## Which pressure gives WMoS4 (P-6m2) the band gap we want

The question here is at which pressure the band gap of WMoS4 (P-6m2) reaches 1.06 eV, within 0.02 eV. We answer it with GLLB-SC calculations in GPAW. We relaxed the structures with PBE+D3(BJ) first and then ran the calculations on them. Only a fixed set of settings is available for runs, namely 0, 2, 4 and 6 GPa.

We start at 0 GPa and get 1.26 eV. With the first run at one end of the range and its value too high, the remaining choices all lie on one side. Running 2 GPa gives 1.07 eV. This falls inside the tolerance, so the search is finished.